The goal is a Fermi velocity of 5.64 ×10⁵ m/s for NiCuTeSe (R3m), give or take 0.03 ×10⁵ m/s. The question is what pressure gets there. We use r2SCAN calculations in GPAW to find out. The structures themselves were not relaxed here. That was done before, with PBEsol. Runs were possible at a fixed set of settings only. These were 0, 4, 8 and 12 GPa.

The first run is at 0 GPa. It gives 5.56 ×10⁵ m/s. A value that is too low at an end of the range leaves just one direction to go. So the search moves to 8 GPa. This run gives 5.82 ×10⁵ m/s. Draw a straight line through the last two points. It reaches the target near 2.5 GPa. At 4 GPa, the nearest option, the result is 5.70 ×10⁵ m/s. The best the search can offer is 4 GPa, with 5.70 ×10⁵ m/s. It is not within the tolerance. The target of 5.64 ×10⁵ m/s lies between the results for the neighbouring settings 0 GPa and 4 GPa. On a straight line between those results, it would be reached at about 2.3 GPa.